This section describes a search for the pressure at which the calculated lattice parameter c of GeSb2Se4 (I-4m2) equals 10.935 Å within 0.020 Å. All runs used PBEsol as implemented in VASP 6.6.1. Runs are available at 0, 1.5, 3, 4.5 and 6 GPa and at no other settings.

The first run, at 1.5 GPa, gives 11.036 Å. Because pressure usually shortens the lattice parameters, a result that is too high points towards 3 GPa. The calculation at that setting gives 10.940 Å. As this falls within the tolerance, the search stops, having taken two runs in total.